This section locates, by rigid-ion Morse calculations in LAMMPS, the biaxial strain in the (0001) plane for which the volume per atom of Fe2O3 (R-3c) equals 9.96 Å³ within 0.02 Å³. Calculations are available only at 0, +1.5, +3 and +4.5 %.

The first run, at 0 %, gives 9.50 Å³.

The value so far is too low. Since stretching a crystal usually gives it more volume, the next run used +1.5 %, which gave 9.66 Å³.

The linear estimate from the last two runs places the target near +4.3 %. We run at +4.5 %, the closest available setting, and obtain 9.97 Å³.

This result lies within the tolerance, which ends the search after three runs.